### Locating the thickness of a film with (001) faces at which LiMgN (Pnma) attains a given band gap

At what thickness of a film with (001) faces does the band gap of LiMgN (Pnma) reach 0.163 eV, within 0.020 eV? We answer this with PBEsol calculations in VASP. Runs are limited to 5, 7.5, 10 and 12.5 Å, and no intermediate settings are available.

At 5 Å, the starting point, the result is 0.000 eV. At the extreme setting used first, the value was too low. Settings on one side are therefore the only ones left, and 10 Å was tried next. It gave 0.427 eV. The target lies between the results at 5 Å and 10 Å, so the next run is at 7.5 Å, between them. It gives 0.154 eV. The target value is thus reached within the tolerance, and the search ends at this point.